We look for the strain along [010] under uniaxial stress at which TaW (Cmmm) has a Fermi velocity of 6.476 ×10⁵ m/s, within 0.020 ×10⁵ m/s, and run PBE calculations in VASP 6.6.1 to find it. We can run the calculations only at 0, +1, +2 and +3 %.

Starting at 0 %, we obtain 6.265 ×10⁵ m/s. We begin at the edge of the range and get a value that is too low. This leaves one direction open, so we continue with +2 % and obtain 6.484 ×10⁵ m/s. The result falls within the tolerance, and we stop after two runs. An interpolation between the runs gives about +1.93 % for exactly 6.476 ×10⁵ m/s.